Finding a crystal with the wanted maximum zone-centre phonon frequency without LO shift among crystals of space group Pmm2

Among 10 crystals of space group Pmm2, I wanted one with a maximum zone-centre phonon frequency without LO shift of 215 cm⁻¹, to within 10 cm⁻¹. The maximum zone-centre phonon frequency without LO shift was calculated with PBE+D3(BJ) in VASP for one candidate at a time. The table below gives the bulk modulus of each candidate, taken from earlier calculations.

```
candidate,bulk modulus (GPa)
ZnSn5O6,36.7
Zr2BrN2Cl,41.1
Al2Se2BrCl,30.0
Ti2IBrN2,46.6
ZrTiN2Cl2,44.2
SrHgPBr,24.4
ZnCdI2Br2,15.1
ZnSn3O4,30.7
Ti2BrN2Cl,47.2
MgCdI2Br2,13.8
```

In earlier results for crystals of space group Pmm2, the maximum zone-centre phonon frequency without LO shift is mostly higher when the bulk modulus is higher. This trend guides the choice. First candidate: Zr2BrN2Cl, with 645 cm⁻¹. That is too high, so next is a crystal with a lower bulk modulus: ZnCdI2Br2, with 15.1 GPa. It gives 211 cm⁻¹. This is the crystal I was looking for, so the search ends here.